### The elastic constant C33 of crystals that contain selenium: picking a crystal that meets a target

Let us find, among 12 crystals that contain selenium, one whose elastic constant C33 is 295.7 GPa within 6.0 GPa. We calculate the candidates one by one with PET-OMat-S in UPET.

We start from the mean nearest-neighbour distance of the candidates, which earlier calculations provide:

```
candidate     structure  mean nearest-neighbour distance (Å)
SnPb4TeSe4          R3m                                 3.09
Na6SeC             R-3m                                 2.68
Zn2SeS             P3m1                                 2.39
WSeO2            P4/mmm                                 2.07
FeCo3Se8            R-3                                 2.40
Cd5TeSe2S2        I-4m2                                 2.66
Zn4Se3S            P3m1                                 2.44
NaLi2HfCuSe4      P-42m                                 2.59
Mg5Hg3Se4S4         R3m                                 2.55
MgZnSe2            P3m1                                 2.51
NaLiAg2Se2         P4mm                                 2.80
LiAlSe2             R3m                                 2.38
```

Among crystals that contain selenium, a larger mean nearest-neighbour distance has mostly gone with a lower elastic constant C33 in earlier results, which tells us where to look.

Starting with NaLiAg2Se2, we get 57.5 GPa. Since the result is too low, LiAlSe2 comes next. Its mean nearest-neighbour distance of 2.38 Å is smaller. The calculation gives 45.3 GPa. So LiAlSe2 did not behave as the rule of thumb predicts. The mean nearest-neighbour distance does not tell the whole story, but we continue the search. Being below the target, the result points to a smaller mean nearest-neighbour distance. For WSeO2 (mean nearest-neighbour distance 2.07 Å), the calculation gave 297.4 GPa. So this crystal is the one we were looking for.